## Tuning the density of KBrO3 (R3m) by pressure

To establish the pressure that gives KBrO3 (R3m) a density of 3.48 g/cm³, within 0.02 g/cm³, a series of r2SCAN calculations is run in VASP. Calculations are available only at 0, 1.5, 3 and 4.5 GPa.

Initially, a run is made at 0 GPa. It returns 3.30 g/cm³. Pressure raises the density, as is known. As the value so far is too low, the search continues with 3 GPa, which produces 3.64 g/cm³. A straight line through the two most recent results suggests the target near 1.6 GPa. The closest available setting is at 1.5 GPa, and there the value is 3.49 g/cm³. With this result inside the tolerance, the search is complete after three runs.